The ionisation energy across films with (11-20) faces that contain sulfur and a match to the target

The question was which of these 9 films with (11-20) faces that contain sulfur reaches an ionisation energy of 4.716 eV, give or take 0.080 eV. I worked through them one by one with HSE06 in VASP 6.6.1. Before these calculations I had relaxed the crystal structures with PBEsol. Earlier calculations give the band gap for each candidate, as follows:

| candidate | crystal structure | film | band gap (eV) |
|---|---|---|---|
| Zn7Al7As2P5S7(11-20) | – | 13 Å, As at the surface | 2.54 |
| Sc2CS(11-20) | P3m1 | 5.6 Å | 1.69 |
| KGdS2(11-20) | R-3m | 4.0 Å | 3.78 |
| Ca6Pb4S5F10(11-20) | – | 10 Å, Pb at the surface | 3.14 |
| Zn2CdSe2S(11-20) | P3m1 | 10.1 Å | 2.79 |
| MgCdSeS(11-20) | R3m | 8.3 Å | 3.24 |
| ZnBe3Se2S2(11-20) | R3m | 5.4 Å | 2.85 |
| Mg2TeS(11-20) | – | 9 Å, S at the surface | 3.58 |
| Zn3Cd2Se2S3(11-20) | R3m | 6.0 Å | 3.17 |

Among films with (11-20) faces that contain sulfur, a larger band gap has mostly gone with a higher ionisation energy in earlier results. I let that steer which candidate to try.

First up was Zn2CdSe2S(11-20), at 6.400 eV. Too high. Next I took Sc2CS(11-20), whose band gap is smaller (1.69 eV), and got 3.761 eV. As the last result was too low, the search moved to a larger band gap and took Zn7Al7As2P5S7(11-20) (2.54 eV), giving 6.328 eV. I've now made three runs in total and found no crystal that fits. Given the rule I followed in choosing candidates, the results point to a band gap somewhere from 1.69 eV to 2.54 eV, yet no remaining candidate sits in that interval. Sc2CS(11-20) came nearest, with 3.761 eV.